## Strain along [0001] under uniaxial stress needed for a given minimum direct gap in LiNb2AgO6 (R32)

Search over strain along [0001] under uniaxial stress for LiNb2AgO6 (R32). Target minimum direct gap: 3.38 eV ± 0.01 eV. Method HSE06@PBE, program GPAW 26.7.0. All structures were relaxed with PBEsol before these calculations. We can compute at -1, 0, +1 and +2 %, and at no setting in between.

The starting run, at -1 %, yields 3.41 eV. Starting at an end of the range gave a value that was too high. That leaves settings on one side only. The next run uses 0 % and gives 3.38 eV. This is within tolerance of the target, so the search ends.